The question is at which strain along [11-20] under uniaxial stress the uniaxial stress of GaInSeS (R3m) reaches −2.8 GPa, within 0.2 GPa. We answer it with r2SCAN+D3(BJ) calculations in VASP 6.6.1. Keep in mind that calculations are possible at -3, -1.5, +1.5 and +3 % and at no other settings.

We start at +3 % and obtain 2.2 GPa.

Known from physics: more stretching needs more tensile stress. With the current value too high, the search moves to +1.5 % and obtains 1.2 GPa.

The last two runs, joined by a straight line, point to roughly −4.5 %. At −3 %, the nearest setting available, the result is −2.7 GPa.

This lies within the tolerance around the target of −2.8 GPa, so the search ends after three runs.